Finding the pressure that gives Si7Ge2Sn7 (P3m1) a target lattice parameter a

I look for the pressure at which the lattice parameter a of Si7Ge2Sn7 (P3m1) comes to 4.1465 Å, within 0.0040 Å, using r2SCAN in VASP. Only the settings 0, 1, 2, 3 and 4 GPa can be calculated here.

At 0 GPa, the first result is 4.1919 Å. The last result was too high. Since pressure usually shortens the lattice parameters, the target lies toward 1 GPa, and that run gave 4.1681 Å. A linear estimate gives about 1.9 GPa. The nearest setting to that is 2 GPa, where the result is 4.1464 Å. That is close enough to 4.1465 Å: 2 GPa gives 4.1464 Å. I needed three runs.